At what pressure does the volume per atom of Ga2BiAs (P-4m2) come to 22.60 Å³, within 0.04 Å³? The runs below, done with optB86b-vdW in VASP 6.6.1, answer this. Keep in mind that we can run it at 0, 0.5, 1, 1.5 and 2 GPa, and at no other setting.

The first run, at 0 GPa, gave 22.78 Å³. The value so far is too high. Since pressure lowers the volume per atom, the next setting belongs on the side that corrects this, so I tried 1 GPa, which gives 22.39 Å³.

A linear estimate from the last two runs gives about 0.46 GPa. The next run was therefore at 0.5 GPa, the nearest available setting, with a result of 22.58 Å³. That meets the target within the tolerance, so there was no need to go further. In all, the search used three runs.

Here are all the runs described above, in the order I made them.

```json
[
  {"pressure (GPa)": 0, "volume per atom (Å³)": 22.78},
  {"pressure (GPa)": 1, "volume per atom (Å³)": 22.39},
  {"pressure (GPa)": 0.5, "volume per atom (Å³)": 22.58}
]
```